One candidate at a time, PBE calculations in GPAW give the density of 8 crystals that contain manganese, until one reaches 6.672 g/cm³ within 0.200 g/cm³.

Each candidate's mean atomic mass is already available, as listed below.

| candidate | mean atomic mass (u) |
|---|---|
| MnFeNi2 (C2/m) | 57.04 |
| MnBC (P-6m2) | 25.92 |
| MnGaFePt (F-43m) | 93.90 |
| MnCrAs2 (P-3m1) | 64.19 |
| Li6MnCl8 (Fm-3m) | 25.35 |
| Mn2Al5 (P4/mbm) | 34.97 |
| Mn2HgS3 (Imm2) | 67.77 |
| Mn4Bi3As (P-6m2) | 115.20 |

In crystals that contain manganese, earlier results link a higher mean atomic mass mostly to a higher density. This trend guides which candidate comes next.

Mn2Al5 comes first and gives 3.904 g/cm³. The value is below the target. A candidate with a higher mean atomic mass, MnCrAs2 at 64.19 u, gives 6.635 g/cm³. This lies within tolerance, so this crystal is the one sought.